Goal: find, among 9 films that contain silicon, one with an ionisation energy of 7.71 eV (±0.10 eV). Each candidate is calculated in turn with PBE in GPAW 26.7.0 with local orbitals. The crystal structures used here were relaxed with PBEsol first. Here are the candidates with their band gap, taken from earlier calculations:

```
candidate,crystal structure,film,band gap (eV)
Sc2TiSiO7(010),Cm,4.3 Å,3.086
Si2Ge3Sn(11-20),P3m1,"6.1 Å, H-capped",1.560
SiO2(001),–,"9 Å, O at the surface",4.014
SiGeO4(100),Pmn2_1,5.6 Å,2.876
Si5S2O8(001),–,"9 Å, S at the surface",3.167
SnSiO4(010),Cmmm,9.7 Å,1.240
TiSi3C4(11-20),P3m1,6.3 Å,0.969
Si5Se2O8(001),–,"9 Å, Se at the surface",2.602
Si2GeN4(010),P2_1/m,4.4 Å,0.691
```

The choice uses a trend from earlier results for films that contain silicon: where the band gap is larger, the ionisation energy is mostly higher too. First candidate Si5Se2O8(001), result 6.13 eV. Too low. A larger band gap should help, so the next candidate is SiO2(001), with a band gap of 4.014 eV. It gives 7.80 eV. It matches 7.71 eV, which ends the search after two runs.